We searched for the pressure at which Ga3In4Sb4As3 (Cm) had a mean nearest-neighbour distance of 2.612 Å, allowing a deviation of 0.004 Å. All runs used PET-OMat-S in UPET 0.3.1. We could only run calculations at 0, 1.5, 3 and 4.5 GPa, so we limited the search to these settings.

The first run, at 0 GPa, gave 2.639 Å. At this point the value was too high. We knew that pressure usually brings the atoms closer together, so we chose 3 GPa as the next setting, on the side that this pointed to. It gave 2.588 Å. The last two runs defined a straight line, which met the target at about 1.6 GPa. We chose 1.5 GPa as the nearest setting, and it gave 2.612 Å. This was within the tolerance, so the search stopped here.